Calculations with WC, run in FLEUR MaX-R8.1, are used to find the thickness of a film with (111) faces at which SrF2 (fluorite) has a band gap of 6.53 eV to within 0.01 eV. Structures come from an earlier relaxation with PBEsol. Only the following settings can be calculated: 6.6, 10, 13.3 and 16.6 Å.

At 16.6 Å, the first result is 6.64 eV. The first run used a setting at one end of the available range, and its value was too high. Only settings on one side therefore remain, and the next is 10 Å, which gives 6.59 eV. Not yet far enough, so the search continues to 6.6 Å, which gives 6.54 eV. The result is close enough to the target, and no further runs are needed.